Tuning the shear modulus of AlN (zinc blende) by share of Al replaced by Sc

AlN (zinc blende), shear modulus. Want 116.18 GPa, within 4.00 GPa. Will scan share of Al replaced by Sc. PBEsol calculations in the unnamed plane-wave code. Settings are limited to 0, 25, 50, 75 and 100 %. Other values cannot be run.

First run at 75 %: 49.26 GPa. Under the target. A second setting is needed, 50 %. Result is 58.24 GPa. Closer, still short. Further to 0 %. Result: 118.76 GPa. That is within the tolerance. We stop here. Interpolating between runs, exactly 116.18 GPa would come at about 2.1 %.